Finding the strain along [001] under uniaxial stress that gives FeNiPt2 (Pmmm) the wanted uniaxial stress

Using MACE-MPA-0 in MACE, I search for the strain along [001] under uniaxial stress at which the uniaxial stress of FeNiPt2 (Pmmm) equals 2.3 GPa, within 0.6 GPa. The settings at which I am able to carry out runs are -2.4, -1.2, +1.2 and +2.4 %.

A run at -1.2 % comes first, and it yields -3.2 GPa. My result is too low at this point. Since more stretching needs more tensile stress, the next setting should be +2.4 %. It gives 4.9 GPa. A linear estimate based on the last two runs gives about +1.2 %. Since +1.2 % is the nearest setting available, I run it and find 2.7 GPa. That meets the tolerance, and the search is complete.